Which of these 14 crystals that contain sulfur has a band gap of 1.557 eV, to within 0.100 eV? We find out by calculating candidates one after another with WC in FLEUR MaX-R8.1. The crystal structures had been relaxed beforehand with PBEsol.

We already have the mean atomic mass for all candidates, as shown in the table.

| candidate | structure | mean atomic mass (u) |
|---|---|---|
| Ge3SeS2 | P-3m1 | 60.16 |
| GaInCu2S4 | I-4 | 54.98 |
| GaInS3 | R3c | 56.14 |
| LiAuS2 | Pnnm | 67.01 |
| Cd2TeS | R-3m | 96.12 |
| Mg2SeS | P3m1 | 39.91 |
| Bi2SO2 | I4/mmm | 96.40 |
| MgS | wurtzite | 28.18 |
| MgS | rock salt | 28.18 |
| Ge2SeS | Pmm2 | 64.07 |
| ZnCd3Te2SeS | Pm | 96.11 |
| RbCu3S2 | C2/m | 56.70 |
| VCuSeS | Pmm2 | 56.38 |
| Rb2Pt3S4 | Fmmm | 98.27 |

For crystals that contain sulfur, earlier results point to a trend: as the mean atomic mass goes up, the band gap mostly goes down. So a higher mean atomic mass suggests a smaller band gap, and we pick accordingly.

First up is GaInS3, with a band gap of 0.307 eV. We fell short, so the next pick has a lower mean atomic mass. That is MgS (rock salt), with 28.18 u, giving 2.772 eV. Linear estimate from the last two results: a mean atomic mass of about 41.96 u. Among the candidates left, Mg2SeS is closest (39.91 u) and gives 2.725 eV. Since the value is too high, we try GaInCu2S4, which has a higher mean atomic mass of 54.98 u. Result: 0.333 eV. Summary of where the search ended: after four runs, the results and the guiding rule point to a mean atomic mass between 39.91 u and 54.98 u. None of the candidates we have not yet tried sits in that window. For reference, the nearest value we found was 2.725 eV, for Mg2SeS.